## Searching crystals that contain titanium for a target formation energy

This search covers 15 crystals that contain titanium. The goal is a formation energy of -3.02 eV/atom, within 0.10 eV/atom. Each candidate is calculated in turn with LDA in the unnamed plane-wave code. Earlier calculations give the mean nearest-neighbour distance for every candidate. They are listed here.

```
candidate       structure  mean nearest-neighbour distance (Å)
HfTiTaN3             P3m1                               2.1518
TiCu                 R-3m                               2.6113
TiTaRu2              P2/m                               2.6021
TiTaAl2              C2/m                               2.7673
SrCaZrTiO6          P-42c                               2.0638
TiGe                 R-3m                               2.6954
CaEuTi2O6           I-42m                               2.0291
TiReS4              P-6m2                               2.3804
TiAg               P4/nmm                               2.7903
Ti6BC3               Amm2                               2.1297
TiMo3C2N2           P-3m1                               2.1423
ZrTiC2             P4/mmm                               2.2302
TiPt3          Cu3Au type                               2.7387
BaCaTiRuO6           Pmmm                               2.0753
SrCaTi4Sn2O12      I4/mmm                               2.0597
```

Among crystals that contain titanium, a larger mean nearest-neighbour distance usually goes with a higher formation energy. The search uses this to pick the next candidate. Candidate one is TiTaAl2. Its calculated formation energy is -0.34 eV/atom. The value is too high. The next crystal, TiMo3C2N2, has a smaller mean nearest-neighbour distance of 2.1423 Å. The result is -0.80 eV/atom. This lies above the target. Next is CaEuTi2O6, whose mean nearest-neighbour distance is smaller, at 2.0291 Å. Its result is -3.56 eV/atom. By a straight line through the last two results, the target lies near a mean nearest-neighbour distance of 2.0512 Å. The next candidate is SrCaTi4Sn2O12, with 2.0597 Å. It gives -3.02 eV/atom. This crystal reaches -3.02 eV/atom within the tolerance. The search stops here.